This page records a search for the strain along [0001] under uniaxial stress that brings the density of CdSnSb2 (P3m1) to 5.570 g/cm³ (tolerance 0.004 g/cm³), using vdW-DF-C09 in SIESTA. The only settings available for runs are 0, +1, +2 and +3 %.

At 0 % the result is 5.628 g/cm³. The result so far is too high. Since stretching a crystal usually lowers its density, I moved to +1 %, which gives 5.597 g/cm³.

Drawing a straight line through the last two results puts the target near +1.9 %. So next is +2 %, giving 5.570 g/cm³. This meets the target of 5.570 g/cm³ within the tolerance, and I stopped after three runs.